Goal: a minimum direct gap of 0.962 eV for BiSbTe2S (single layer), within 0.006 eV, by varying the biaxial strain in its plane. All runs use LDA in FLEUR. All calculations use structures relaxed earlier with PBE. The available settings are -1, -0.5, 0, +0.5 and +1 %. Runs at other settings are not possible.

Run 1 at 0 %: 1.026 eV.

To find the direction from a result that is too high, a second run is made at +1 %, giving 0.960 eV.

The result lies within the tolerance of the target, and the search stops after two runs.

An exact value of 0.962 eV would lie at about +0.970 %, by interpolation.